Which biaxial strain in the (11-20) plane brings MgZn3O4 (P3m1) to the target maximum zone-centre phonon frequency without LO shift?

This part looks for the biaxial strain in the (11-20) plane that gives MgZn3O4 (P3m1) a maximum zone-centre phonon frequency without LO shift of 588.19 cm⁻¹, within 0.60 cm⁻¹. All runs use PBEsol in the unnamed plane-wave code. The settings we can compute are limited to -2.4, -1.2, 0, +1.2 and +2.4 %.

We start at +2.4 %, which gives 570.11 cm⁻¹.
A first run at the outermost setting gave a value that was too low. The only way to go from there is toward the other end, so we tried 0 % next and got 582.86 cm⁻¹.
Following a straight line through the last two runs, the target falls at about −1.0 %. So the next run is at −1.2 %, the nearest available setting, giving 586.44 cm⁻¹.
The direction was right, the distance too short. A run further along at −2.4 % gives 587.98 cm⁻¹.
With that, the result is within the tolerance and the search is done.